# Locating the share of Zn replaced by Mg at which Zn4CdTe5 (Cm) reached the desired mean nearest-neighbour distance

For Zn4CdTe5 (Cm), the aim was to find the share of Zn replaced by Mg at which the mean nearest-neighbour distance came to 2.64 Å, to within 0.01 Å. This was done by calculations with PBEsol, using VASP 6.6.1. No settings other than 0, 37.5, 50, 75 and 100 % could be used for the runs.

The value obtained in the first run, at 100 %, was 2.79 Å. The first run used the extreme setting at one end of the available range, and its value was already too high. Only settings on one side of it could therefore bring the value down, and the next run used 50 %, which gave 2.69 Å. A linear estimate from the last two runs placed the target near 25 %. The run was made at the nearest available setting, 37.5 %, and gave 2.68 Å. Moving further in the same direction, to 0 %, gave 2.64 Å, since the last step had not gone far enough. Since the value was within the tolerance, the search concluded, having required four runs in all.